### The biaxial strain in the (0001) plane that gives LaYAl2O6 (R32) a chosen density

The task is to find a biaxial strain in the (0001) plane for LaYAl2O6 (R32). At that biaxial strain in the (0001) plane, the density should be 6.14 g/cm³, within 0.02 g/cm³. Calculations with PET-MAD-S 1.6 in UPET 0.3.1 answer this. The settings at which a calculation may be performed are restricted to -2, -1, 0, +1 and +2 %.

The first result is 5.96 g/cm³. It comes from the run at 0 %.

So far the result was too low. It is known that stretching a crystal usually lowers its density. That pointed to −1 % as the next setting. The run gave 6.06 g/cm³.

The last two runs give a straight line. That line hits the target at roughly −1.8 %. So the next run is at −2 %. It yields 6.15 g/cm³.

The target is 6.14 g/cm³, and this is within the tolerance. We stop here.